Goal: a volume per atom of 13.34 Å³, within 0.70 Å³, among 13 crystals that contain indium. Candidates are run singly with MACE-MPA-0 in MACE 0.3.16.

Candidates and their mean atomic mass, known beforehand:

```
candidate     structure  mean atomic mass (u)
Al5InAs3P3           Cm                    47
GaIn3Sb3P            Pm                   101
YIn2Cu3O6          C2/m                    50
In2AgAu2          P-3m1                   146
InAuS2             R-3m                    94
Al3GaInAs2P3         Pm                    51
GaInBP3              Cm                    48
Al2In4Sb3As3         C2                    92
AlIn5Ni3           P3m1                    86
Al3GaIn3As7         R3m                    73
ScAlGaIn3N6          Cm                    48
LaSc4InN6          C2/m                    43
Ca3In2As4          Pnnm                    72
```

Earlier results for crystals that contain indium mostly pair a higher mean atomic mass with a larger volume per atom. The next candidate is chosen on that basis.

1. First run: In2AgAu2, giving 22.07 Å³.
2. The result is above target. Next is InAuS2, with a lower mean atomic mass of 94 u, giving 24.80 Å³.
3. InAuS2 does not follow the rule of thumb. Its result moved away from the target, so mean atomic mass alone does not decide. To bring the value down, LaSc4InN6 (mean atomic mass 43 u, so lower) is tried: 12.91 Å³.

That meets the target within the tolerance. This crystal is the one sought, and the search ends here.